The mean nearest-neighbour distance of AlB3As2N2 (Pmm2) depends on the pressure. Target: 1.628 Å, tolerance 0.001 Å. Each run is a rev-vdW-DF2 calculation in VASP 6.6.1. The run grid is fixed at 0, 2, 4 and 6 GPa. Points between these settings cannot be run.

The first run is at 0 GPa. It gives 1.633 Å. The last result was too high. The next step follows because pressure usually brings the atoms closer together. It is 2 GPa, which gives 1.628 Å. This is within the tolerance. The search ends after two runs.